We search 13 sheets that contain tungsten for an effective electron mass of 0.520 mₑ, allowing a deviation of 0.007 mₑ. The calculations, one candidate at a time, use r2SCAN in GPAW 26.7.0. The following table shows the band gap for each candidate, as obtained in earlier calculations.

\begin{tabular}{lr}
\hline
candidate & band gap (eV) \\
\hline
WMoTe2Se2 & 1.359 \\
W2MoSe2S4 & 1.743 \\
W2TeSe3 & 1.502 \\
W3MoSe6S2 & 1.629 \\
W2SeS3 & 1.849 \\
W2TeS3 & 1.620 \\
W2MoTe4Se2 & 1.224 \\
WMo3Se6S2 & 1.562 \\
W3MoSe2S6 & 1.746 \\
W2MoTe2Se2S2 & 1.484 \\
WMoTe2SeS & 1.259 \\
W2Mo2Te4SeS3 & 1.205 \\
WMo3Se2S6 & 1.639 \\
\hline
\end{tabular}

For sheets that contain tungsten, earlier results suggest that a larger band gap mostly goes with a smaller effective electron mass. This trend helps us decide which candidate to try next.

We start with W2SeS3, whose effective electron mass comes out as 0.312 mₑ. The result lies below the target. Following the rule of thumb, we pick a crystal whose band gap is smaller, namely W2Mo2Te4SeS3 (1.205 eV), and obtain 0.534 mₑ. From the last two results, a linear estimate gives a band gap of roughly 1.246 eV. Among the candidates left, WMoTe2SeS is nearest with 1.259 eV. The result is 0.524 mₑ. This is the crystal we wanted, found after three runs.